The question is which of 11 crystals that contain aluminium has a longitudinal speed of sound of 10.107 km/s, within 0.200 km/s. The longitudinal speed of sound is calculated with MACE-MPA-0 in MACE, one candidate at a time.

The search can draw on the mean atomic mass, which is known for every candidate:

| candidate | mean atomic mass (u) |
|---|---|
| ScAl2InSe6 (R3) | 68.76 |
| Nb4Al3C6 (P6_3/mmc) | 40.36 |
| Hf3Al2MoN2 (P3m1) | 89.17 |
| NbAlO4 (Pbcn) | 30.65 |
| AlAgPt2Mo12 (P2/m) | 104.78 |
| AlInCu2O4 (C2/m) | 41.61 |
| LuYAl2O6 (Pm) | 41.38 |
| Ti4Al3C6 (P6_3/mmc) | 26.50 |
| TiTaAl2 (C2/m) | 70.70 |
| La2LuAlO6 (R3) | 57.58 |
| AlGaInSb2As (C222) | 88.33 |

The choice is guided by earlier results for crystals that contain aluminium: in these, a higher mean atomic mass mostly comes with a lower longitudinal speed of sound.

The first candidate is La2LuAlO6, with a longitudinal speed of sound of 5.414 km/s. This is too low, so a crystal with a lower mean atomic mass is next: Ti4Al3C6, with 26.50 u. It gives 10.040 km/s. This crystal meets the target of 10.107 km/s, so the search ends after two runs.